The aim is to find the pressure at which the density of In2CuPS2 (I-4m2) reaches 4.74 g/cm³, within 0.02 g/cm³. Calculations with PET-OMat-S in UPET answer this. Runs were possible only at the settings 0, 1.5, 3, 4.5 and 6 GPa.

At 3 GPa, the calculation yields 4.83 g/cm³. The value obtained so far is too high. Since pressure raises the density, the search moves to 0 GPa. This run gives 4.62 g/cm³. A straight line through the last two runs reaches the target at about 1.7 GPa. The nearest available setting is 1.5 GPa. It gives 4.73 g/cm³. This value meets the target of 4.74 g/cm³ within the tolerance. The search is complete.